## Determination of the biaxial strain in the (0001) plane that gave GaSe (P6_3/mmc) the wanted strain normal to the plane

The task was to find the biaxial strain in the (0001) plane at which the strain normal to the plane of GaSe (P6_3/mmc) reached -1.412 %, within 0.100 %. This was determined with PBE+D3(BJ) calculations in GPAW. Runs were possible only at -2.4, -1.2, +1.2 and +2.4 %.

A first calculation at -2.4 % returned 1.253 %. It was known that a crystal that is stretched in a plane usually gets thinner across it. As the current value was too high, the search moved to -1.2 %, which gave 0.640 %. A straight line through the last two runs reached the target at about +2.8 %. The nearest available setting was +2.4 %, which gave -1.344 %. This satisfied the target value, -1.412 %, within the tolerance. The search was stopped after three runs.